We are looking for a crystal among 13 crystals of space group Cm whose density is 2.890 g/cm³ to within 0.200 g/cm³. The density is calculated for one candidate after another, using rev-vdW-DF2 in VASP.

We do not need to calculate the mean atomic mass, because it is already known for all candidates, and the table lists it.

```json
[
  {"candidate": "AlGaBP3", "mean atomic mass (u)": 33},
  {"candidate": "Bi5SbTe4S5", "mean atomic mass (u)": 122},
  {"candidate": "ZrHf2TeSe4S", "mean atomic mass (u)": 103},
  {"candidate": "W3Se2S4", "mean atomic mass (u)": 93},
  {"candidate": "Sc3AlB2N6", "mean atomic mass (u)": 22},
  {"candidate": "GeBiSbTe4", "mean atomic mass (u)": 131},
  {"candidate": "Al3SbSeS2", "mean atomic mass (u)": 49},
  {"candidate": "AlGaBSb3", "mean atomic mass (u)": 79},
  {"candidate": "SbP5", "mean atomic mass (u)": 46},
  {"candidate": "Sn3PbO4", "mean atomic mass (u)": 78},
  {"candidate": "AlGaBAs3", "mean atomic mass (u)": 55},
  {"candidate": "AsP5", "mean atomic mass (u)": 38},
  {"candidate": "BiSbTe2S", "mean atomic mass (u)": 124}
]
```

To choose among the candidates, we relied on a trend seen in earlier results for crystals of space group Cm: a higher mean atomic mass mostly goes with a higher density.

First we calculate AlGaBAs3, which gives 4.465 g/cm³.

That lies above the target, so we move to AlGaBP3, which has a lower mean atomic mass of 33 u. The calculation gives 3.277 g/cm³.

If the result changes linearly with the mean atomic mass through the last two points, the target lies at about 26 u. We therefore take Sc3AlB2N6, whose mean atomic mass of 22 u is the closest left, and get 3.023 g/cm³.

That matches the target of 2.890 g/cm³, and so this crystal is the one sought. The search took three runs in total.